Which of these 16 crystals of space group I4/mmm has a transverse speed of sound of 3.670 km/s, within 0.080 km/s? I calculated the transverse speed of sound with PET-OMat-S in UPET 0.3.1, one candidate at a time.

Earlier calculations already give the mean nearest-neighbour distance for all candidates. Here they are:

| candidate | mean nearest-neighbour distance (Å) |
|---|---|
| Co2NiCu11Pt2 | 2.5376 |
| Hf2Nb2AlN5 | 2.1448 |
| Co2NiMo2 | 2.5277 |
| ZrV2Co2 | 2.4401 |
| Co4NiSi10 | 2.3121 |
| Fe2Ni | 2.4761 |
| Ca4P2O | 2.5360 |
| Na5Sr2Bi3 | 3.3967 |
| Ni2RuSi6 | 2.3696 |
| Zn2AlCo3 | 2.4762 |
| K3Cd2Cl7 | 2.7796 |
| Ta2Nb2C3 | 2.1841 |
| Al7CuRu8 | 2.5876 |
| Cu2Ir | 2.5825 |
| TiMo8 | 2.7197 |
| Zn4Ni3Cu | 2.5438 |

Among crystals of space group I4/mmm, a larger mean nearest-neighbour distance has mostly gone with a lower transverse speed of sound in earlier results, so I let that guide which candidate to try.

1. The search starts at Zn2AlCo3, whose transverse speed of sound is 3.250 km/s.
2. Since the result is below the target, I picked Co4NiSi10, with a smaller mean nearest-neighbour distance of 2.3121 Å. Its result is 3.645 km/s.

That is close enough to 3.670 km/s, so the search ends with this crystal.